Locating the biaxial strain in the (0001) plane at which InAs (wurtzite) attains a target in-plane stress

Calculations with SevenNet-0 (SevenNet) are used to find the biaxial strain in the (0001) plane that brings the in-plane stress of InAs (wurtzite) to -1.6 GPa, within 0.1 GPa. Calculations are available only at the following settings: -2, -1, +1 and +2 %.

Starting at +2 %, the calculation returns 1.2 GPa.

It is known that more stretching needs more tensile stress. As the value so far is too high, the search moves to -1 %, which gives -0.8 GPa.

A straight line through the last two runs reaches the target at about -2.2 %. The nearest available setting, -2 %, gives -1.6 GPa.

This meets the target of -1.6 GPa within tolerance, and the search stops.